Goal: a lattice parameter c of 7.2227 Å ± 0.0040 Å for BaScIr6Si4 (P6/mmm), by varying the pressure. Calculations: PBEsol, VASP. Runs can be made at 0, 3, 6 and 12 GPa only.

Start at 0 GPa, which gives 7.3057 Å. Pressure usually shortens the lattice parameters. With the value too high, the search moves to 3 GPa, which gives 7.2825 Å.

The last two runs, joined by a straight line, point to about 10.7 GPa. At 12 GPa, the closest available, the result is 7.2213 Å. The target of 7.2227 Å is met within the tolerance, and the search stops here.